## Finding a crystal with a chosen effective hole mass among crystals that contain carbon

This section searches 13 crystals that contain carbon for an effective hole mass of 0.77 mₑ, with a tolerance of 0.05 mₑ. The effective hole mass is calculated for each candidate in turn, with PBEsol in CP2K 2026.2. Earlier calculations provide the minimum direct gap for all candidates, shown in the table.

\begin{tabular}{lrr}
\hline
candidate & structure & minimum direct gap (eV) \\
\hline
HfSi2C3 & P6\_3mc & 0.9 \\
Si2GeC3 & P6\_3mc & 3.2 \\
YIn3C3 & P6\_3/mmc & 0.5 \\
CaCN2 & R-3m & 4.2 \\
TiSiC2 & R3m & 1.4 \\
SrZrCO & P3m1 & 1.6 \\
HfC & R3m & 0.6 \\
LuIn3C3 & P6\_3/mmc & 0.3 \\
CaZnC2O6 & R-3 & 5.0 \\
GeSnC6 & P-42m & 0.8 \\
Si3Sn2C5 & R3m & 2.1 \\
TiSi2C3 & P6\_3mc & 1.1 \\
ZrSi2C3 & P6\_3mc & 0.6 \\
\hline
\end{tabular}

The choice is guided by a trend seen in earlier results for crystals that contain carbon: those with a larger minimum direct gap mostly show a larger effective hole mass. First, HfSi2C3 is calculated. Its effective hole mass is 0.46 mₑ. Since the value is too low, the search turns to a larger minimum direct gap, choosing TiSiC2 (1.4 eV). It gives 1.38 mₑ. A straight line through the last two results puts the target at a minimum direct gap of about 1.1 eV. Among the crystals left, TiSi2C3 comes nearest, at 1.1 eV, and gives 0.77 mₑ. That matches the target of 0.77 mₑ, and the search stops with this crystal.